Screening crystals of space group Cmmm for a specified density

The search covers 10 crystals of space group Cmmm, of which one with a density of 4.93 g/cm³, to within 0.40 g/cm³, is required. Each candidate is calculated individually with rev-vdW-DF2 in VASP 6.6.1. Each candidate is listed below with its mean atomic mass, which does not need to be calculated.

| candidate | mean atomic mass (u) |
|---|---|
| Ta5Mo | 166.78 |
| Ta5V | 159.28 |
| W2O5 | 63.95 |
| Nb3Cu | 85.57 |
| Nb3Au | 118.92 |
| Ta5W | 181.43 |
| GaAuH4 | 45.12 |
| AuBiH4 | 68.33 |
| CdCuH2F2 | 35.99 |
| NaFeH4 | 13.81 |

In earlier results for crystals of space group Cmmm, the mean atomic mass and the density mostly rise together, those with a higher mean atomic mass having a higher density. This serves as a guide to the choice. The first calculation, for AuBiH4, gives a density of 8.76 g/cm³. Since the value exceeds the target, the next candidate should have a lower mean atomic mass. The choice falls on NaFeH4 (13.81 u), which gives 2.46 g/cm³. A straight line through the last two results places the target at a mean atomic mass of about 35.19 u. Of the remaining candidates, CdCuH2F2 comes closest, with 35.99 u, and gives 5.40 g/cm³. The search concluded without a result after three runs. Taken together with the guiding criterion, the computed values indicate a mean atomic mass between 13.81 u and 35.99 u for the sought crystal, but no untried candidate lies within that range. Of the crystals studied, CdCuH2F2 came nearest, with 5.40 g/cm³.